For In2Cu2Se3S (C2), the share of Se replaced by Te is sought that gives a mean nearest-neighbour distance of 2.4444 Å, with a tolerance of 0.0040 Å. All runs use PBE in VASP. Calculations can be carried out at the following settings only: 0, 33.3, 66.7 and 100 %.

An initial run at 66.7 % returns 2.4676 Å. Too high. To learn which direction lowers it, the next run is at 100 %, which gives 2.4930 Å.

The last two runs, joined by a straight line, place the target at about 36 %. At 33.3 %, the nearest setting available, the result is 2.4429 Å. With this result inside the tolerance, the search is concluded.